Finding the biaxial strain in the (100) plane that gives In4Te3S3 (Cm) a target mean nearest-neighbour distance

The aim of this search is to find the biaxial strain in the (100) plane at which the mean nearest-neighbour distance of In4Te3S3 (Cm) reaches 2.605 Å, within 0.001 Å. Each run is a PBE+D3(BJ) calculation in GPAW. The set of settings for which runs can be carried out is fixed to -3, -2, -1 and 0 %.

The starting point is 0 %, and the result there is 2.616 Å. Because stretching a crystal usually moves its atoms apart, and the value so far is too high, the workflow moves to -1 %. This run gives 2.612 Å. A linear estimate from the last two results places the target near -2.8 %. The next run is therefore at -3 %, the closest setting available, and it gives 2.600 Å. From the last two runs, a linear estimate puts the target at about -2.2 %. The run is made at -2 %, the nearest available setting, and gives 2.605 Å. That is close enough to the target of 2.605 Å, and the search stops after four runs.